In search of the right pressure: the mean nearest-neighbour distance of YNi4B (P6/mmm)

The aim here is to find the pressure at which YNi4B (P6/mmm) attains a mean nearest-neighbour distance of 2.2032 Å, to within 0.0020 Å. The answer comes from calculations with r2SCAN, run in VASP 6.6.1. Within this study, a crystal can be computed at 0, 2.5, 5, 7.5 and 10 GPa only.

At 0 GPa, the starting point, the calculation returns 2.2360 Å. It is well established that pressure usually brings the atoms closer together. As the current result was too high, the setting 2.5 GPa was the sensible next choice, and it returned 2.2272 Å. The two latest results, joined by a straight line, suggest about 9.3 GPa. At 10 GPa, the closest available value, the calculation gives 2.2037 Å. The value is acceptably close to 2.2032 Å, and no further runs are required.